**Matching a wanted maximum atomic spin moment within a set of crystals of four elements**

Among 10 crystals of four elements, one with a maximum atomic spin moment of 1.914 μB, within 0.090 μB, is sought. Calculations with LDA in CP2K are run one candidate at a time. Relaxation of the structures was done earlier, with PBE. The density of states near the Fermi level of every candidate is known from earlier calculations. We list them below.

```
candidate	structure	DOS within 0.2 eV of the Fermi level (states/eV per atom)
Na2MnSnTe4	Cm	0.4
Cs2ZnMoF6	Fm-3m	0.8
Mn3Ni3SbP2	P-6	0.8
LaMnCuGe2	I-4m2	0.5
V2SeI2O	P4mm	1.0
TiV3SnC3	P3m1	0.9
KLaCr2O6	P4/mmm	0.5
Mn2Al4NiAg	Pmmm	0.5
TiMnSbAs	P3m1	0.7
TiAlNiCu	P4mm	0.9
```

Earlier results for crystals of four elements show a trend. Those with a higher density of states near the Fermi level mostly have a smaller maximum atomic spin moment. We use this to guide the choice. The first candidate is LaMnCuGe2. Its maximum atomic spin moment comes out at 3.690 μB. This is too high, so the next candidate has a higher density of states near the Fermi level: Cs2ZnMoF6, with 0.8 states/eV per atom. It gives 1.855 μB. This crystal meets the target. The search took two runs.